At what biaxial strain in the (001) plane does Sr2SnO4 (I4/mmm) have a density of 5.457 g/cm³, to within 0.005 g/cm³? I find out with calculations in the chgnet package, using CHGNet 0.3.0. I can only run calculations at the following settings: -0.5, 0, +0.5 and +1 %.

Beginning with 0 %, I get 5.529 g/cm³. Because stretching a crystal usually lowers its density, a value that is too high tells me which side to search. I choose +0.5 % and obtain 5.492 g/cm³. The linear estimate through the last two points is +0.97 %. Taking the nearest available setting, +1 %, I obtain 5.456 g/cm³. This is within the tolerance, so I stop here.